Search over pressure for a chosen maximum zone-centre phonon frequency without LO shift of Hg2BrN (R3m)

The aim is to find the pressure that brings the maximum zone-centre phonon frequency without LO shift of Hg2BrN (R3m) to 476 cm⁻¹, with a tolerance of 1 cm⁻¹. Runs were done with PBE+D3(BJ) in the unnamed code. It should be kept in mind that calculations are possible at 0, 2, 4 and 8 GPa and at no other settings.

A first calculation was made at 2 GPa, giving 465 cm⁻¹. Too low a value is obtained. To find the direction, a further run was made at 4 GPa, with a result of 467 cm⁻¹. The change was in the right direction but too small, so the next run was made further on, at 8 GPa. This gives 476 cm⁻¹. The result is close enough to the target of 476 cm⁻¹, and three runs were needed in total.

The runs are summarized in the following table, in chronological order.

```
pressure (GPa)	max. phonon at Γ, no LO shift (cm⁻¹)
2	465
4	467
8	476
```